## Finding the strain along [010] under uniaxial stress that gives NiPtSiGe (Pmn2_1) a chosen transverse strain

Suppose we need the transverse strain of NiPtSiGe (Pmn2_1) to be -1.24 %, within 0.10 %. We find the strain along [010] under uniaxial stress that achieves this by calculating with PBEsol in VASP at one setting after another. Keep in mind that the search is limited to the settings -3, -1.5, +1.5 and +3 %, because runs can only be carried out at these.

To start, we try -1.5 %, which gives 0.62 %. The result so far is too high. Since a crystal that is stretched in one direction usually shrinks across it, the next setting should lie on the side that corrects this, so we ran +1.5 %, which gave -0.61 %.

Assuming the result changes linearly through the last two runs, the target lies at about +3.0 %. Using the nearest possible setting, +3 %, we obtain -1.18 %. This result meets the target within the tolerance, so we stopped the search at this point.

The next table gathers the runs from this section in the sequence in which they were done.

| strain (%) | transverse strain (%) |
|---|---|
| -1.5 | 0.62 |
| 1.5 | -0.61 |
| 3 | -1.18 |